**Selection of a crystal from crystals that contain lutetium by its minimum direct gap**

Which of 8 crystals that contain lutetium has a minimum direct gap of 1.547 eV, within 0.100 eV? The minimum direct gap is calculated for one candidate at a time, with PBE in Quantum ESPRESSO.

The formation energy of each candidate, known from earlier calculations, is listed in the following table.

```
candidate          formation energy (eV/atom)
LuAlO3 (R3c)                          -3.3048
KLuTeS (R3m)                          -1.5832
LuNbO4 (Cmmm)                         -3.0840
Lu2AlGaIn2N6 (Pm)                     -0.6444
LuSc3O6 (R3)                          -3.5415
LuAl3O6 (R-3)                         -3.0610
LuYSi2O7 (C2)                         -3.2386
La2LuYO6 (P3m1)                       -3.4155
```

Among crystals that contain lutetium, a higher formation energy has mostly been found together with a smaller minimum direct gap in earlier results, and the selection was guided accordingly.

The calculation for the first candidate, LuSc3O6, yields 4.468 eV. Since the value is too high, a candidate with a higher formation energy is chosen. Lu2AlGaIn2N6 (-0.6444 eV/atom) gives 1.513 eV. The target 1.547 eV is thereby met, so this crystal was taken as the one looked for.